Problem: find the thickness of a film with (111) faces at which the ionisation energy of Mg2Ge (antifluorite) reaches 3.33 eV within 0.01 eV. The ionisation energy is calculated with SCAN in VASP. The atomic positions and cell shapes come from an earlier relaxation with PBEsol. Only the settings 7.3, 11, 14.7 and 18.4 Å can be computed.

A first calculation at 18.4 Å returns 3.31 eV.

With 14.7 Å, the next run gives 3.33 eV. This setting was chosen because the first run, made at the outermost available setting, gave a value below the target, which leaves settings on one side only.

With this result the target of 3.33 eV is reached within the tolerance, and the search stops.